# Biaxial strain in the (0001) plane and the density of ScAlO3 (R3c)

Search for the biaxial strain in the (0001) plane that brings the density of ScAlO3 (R3c) to 4.01 g/cm³, within 0.01 g/cm³. The values are calculated with rigid-ion Morse in LAMMPS 22 Jul 2025. The calculations can be done at -1.6, -0.8, 0, +0.8 and +1.6 % and at no other setting.

The search begins at 0 %, with a result of 3.97 g/cm³. Because stretching a crystal usually lowers its density and the current value is too low, the next setting to try is -1.6 %. This yields 4.04 g/cm³. By a linear estimate the target lies near -0.91 %. The nearest setting available is -0.8 %. Result: 4.01 g/cm³. The target was 4.01 g/cm³. This result is within the tolerance, so the search ends.

For reference, all runs are shown below in order of execution.

```
strain (%),density (g/cm³)
0,3.97
-1.6,4.04
-0.8,4.01
```